The aim of this experiment is to find the biaxial strain in the (001) plane at which BaHg (CsCl type) has a Fermi velocity of 6.21 ×10⁵ m/s, with a tolerance of 0.02 ×10⁵ m/s. The runs use PBE in Elk. The possible settings for a run are limited to -1, 0, +1 and +2 %, so the answer has to be found among these values.

Run 1 is made at +2 %. It gives 6.15 ×10⁵ m/s. At the outer end of the range, the first run fell short of the target. This leaves one direction open, and the protocol continues with 0 %. The value obtained there is 6.35 ×10⁵ m/s. Assuming a straight-line dependence through the last two runs, the target would be met at about +1.4 %. At +1 %, the nearest available setting, the result is 6.25 ×10⁵ m/s. Settings +1 % and +2 % are adjacent, and their results enclose the target of 6.21 ×10⁵ m/s. Both miss it by more than the tolerance. The best available choice is +1 %, which gives 6.25 ×10⁵ m/s. A straight line between the two points crosses the target near +1.4 %.